### Search among lanthanum vacancies in crystals that contain oxygen for a given defect formation energy

The question is which of 9 lanthanum vacancies in crystals that contain oxygen has a defect formation energy of 15.2 eV, within 0.1 eV. I calculate the defect formation energy with r2SCAN in the unnamed plane-wave code, one candidate at a time. The table below lists the maximum shift of a host atom of each candidate from earlier calculations.

| candidate | crystal structure | defect | max. shift of a host atom (Å) |
|---|---|---|---|
| La5YO9 | Cm | La vacancy (site 1 of 5), cell of 44 atoms | 0.994 |
| Ba2LaNbO6 | C2/m | La vacancy, cell of 39 atoms | 0.408 |
| La2Ti2O7 | Fd-3m | La vacancy, cell of 43 atoms | 0.259 |
| LaOF | R-3m | La vacancy, cell of 23 atoms | 0.252 |
| LaGaO3 | Imma | La vacancy, cell of 29 atoms | 0.189 |
| La2O3 | P-3m1 | La vacancy, cell of 29 atoms | 0.939 |
| LiLa2FeO6 | R-3 | La vacancy, cell of 39 atoms | 0.179 |
| NaLaZr2O6 | Imm2 | La vacancy, cell of 39 atoms | 0.492 |
| LaTaSi2O8 | I-4m2 | La vacancy, cell of 47 atoms | 0.167 |

Earlier results for lanthanum vacancies in crystals that contain oxygen show that those with a larger maximum shift of a host atom mostly have a lower defect formation energy. This relation guides the choice among the candidates.

The first candidate is the La vacancy in La2Ti2O7, with a defect formation energy of 13.1 eV. Since the result is below the target, I picked a crystal with a smaller maximum shift of a host atom: the La vacancy in LaTaSi2O8, at 0.167 Å. It gives 15.3 eV. The result meets the target value 15.2 eV, so this is the crystal I was looking for.